Finding the pressure that gives ZnSe (zinc blende) a specified lattice parameter a

The task is to find the pressure at which the lattice parameter a of ZnSe (zinc blende) reaches 5.6511 Å, within 0.0020 Å. This is answered by calculations with N12-SX in VASP. Runs are possible at 0, 0.5, 1 and 2 GPa, and at no intermediate or other setting.

The search begins at 0 GPa, where the result is 5.6749 Å.

With the value too high, the choice of the next setting follows from physics: pressure usually shortens the lattice parameters. The run at 0.5 GPa gives 5.6622 Å.

A linear estimate from the last two results places the target at about 0.94 GPa. The closest setting available, 1 GPa, gives 5.6501 Å.

This is within the tolerance, and the search ends here.